At what share of Ga replaced by Gd does the mean nearest-neighbour distance of Ga2O3 (C2/m) reach 2.324 Å, to within 0.020 Å? We answer this with calculations using r2SCAN in the unnamed plane-wave code. The set of available settings is limited to 0, 25, 50, 75 and 100 %.

At 75 %, the first calculation gives 2.073 Å.

This lies below the target, and one point alone does not tell us which way to move. At 100 % we obtain 2.313 Å. This is within the tolerance, so the search stops here.